### Which pressure gives HgRuP2 (R3m) the right lattice parameter a

Here we're looking for the pressure that gives HgRuP2 (R3m) a lattice parameter a of 3.70 Å, within 0.01 Å. The calculations are done with SevenNet-l3i5 in SevenNet 0.13.0. The runs are limited to 0, 1.5, 3 and 6 GPa, with nothing in between.

Our first run is at 0 GPa, and it comes out at 3.79 Å.

The value so far is too high, and we know that pressure usually shortens the lattice parameters. That points us to 3 GPa, which gives 3.75 Å.

A straight line through the last two runs hits the target at about 6.7 GPa. The nearest setting we can use is 6 GPa, which gives 3.70 Å.

This result meets the target within the tolerance, and with three runs made, we're finished.